The target is a degree of spin polarisation near the Fermi level of 32 %, within 3 %, among 8 crystals that contain hafnium. The degree of spin polarisation near the Fermi level is obtained for one candidate at a time from r2SCAN calculations in GPAW 26.7.0. The following table lists the mean nearest-neighbour distance of the candidates, taken from earlier calculations.

\begin{tabular}{lr}
\hline
candidate & mean nearest-neighbour distance (Å) \\
\hline
HfRu3 (Cu3Au type) & 2.7775 \\
HfVO4 (P4/mmm) & 2.1059 \\
HfCrC2 (R-3m) & 2.1755 \\
HfCrN2 (P-3m1) & 2.1756 \\
HfCoSi (half-Heusler) & 2.4973 \\
HfFeIr6 (Fm-3m) & 2.7495 \\
Sr2HfRuO6 (I4/m) & 2.1209 \\
Sr2HfRuO6 (C2/m) & 2.1077 \\
\hline
\end{tabular}

Among crystals that contain hafnium, a larger mean nearest-neighbour distance has mostly gone with a lower degree of spin polarisation near the Fermi level in earlier results, and the search makes use of this.

The search begins with Sr2HfRuO6 (I4/m), which gives 100 %. The result lies above the target. Moving to a larger mean nearest-neighbour distance, the next candidate is HfFeIr6, at 2.7495 Å, and it gives 32 %. The search is complete, since this crystal meets the target, 32 %.